The aim is the strain along [010] under uniaxial stress at which BaSrTi2O6 (Pm) has a volume per atom of 12.33 Å³ (tolerance 0.01 Å³). Runs were done with PBEsol in SIESTA 5.4.2. Only 0, +0.75, +1.5 and +2.25 % can be run, and nothing in between.

At 0 % the result is 12.30 Å³. The value so far is too low. Since stretching a crystal usually gives it more volume, the next setting to try is +0.75 %, which gives 12.33 Å³. The target was 12.33 Å³, and this result is within the tolerance, which ends the search.